Selecting from crystals of three elements by their maximum zone-centre phonon frequencies without LO shift

Among 13 crystals of three elements, we look for one whose maximum zone-centre phonon frequency without LO shift comes to 225.2 cm⁻¹, allowing 20.0 cm⁻¹. The maximum zone-centre phonon frequency without LO shift is obtained with MACE-MPA-0 in MACE 0.3.16, candidate by candidate.

Each candidate has a volume per atom known from earlier calculations. These values appear in the following table.

| candidate | volume per atom (Å³) |
|---|---|
| TiSnO3 (Imma) | 12.395 |
| MgBi2O6 (P-42_1m) | 13.819 |
| SrTiO3 (I4/mcm) | 12.248 |
| NbSi4C5 (R3m) | 11.375 |
| MgCu6O4 (P6_3mc) | 11.657 |
| Nb6GaIn (Pm-3) | 18.126 |
| Al2CoNi (Heusler) | 11.808 |
| In2Fe3Mo3 (R-3m) | 15.186 |
| TiNi2Ag (Heusler) | 13.746 |
| TiTaC2 (P4/mmm) | 10.674 |
| TiTa5N3 (Cm) | 13.340 |
| Sc2PBr3 (P4/mmm) | 25.596 |
| AlCu9Pt2 (P4/mmm) | 12.802 |

In the search that follows, one guide is the trend seen earlier for crystals of three elements: where the volume per atom is larger, the maximum zone-centre phonon frequency without LO shift is mostly lower.

We begin with Nb6GaIn, which gives 121.2 cm⁻¹. Since the value falls short of the target, the search moves to In2Fe3Mo3, whose volume per atom of 15.186 Å³ is smaller. Its result is 223.5 cm⁻¹. With this result inside the tolerance, the search among the crystals stops here.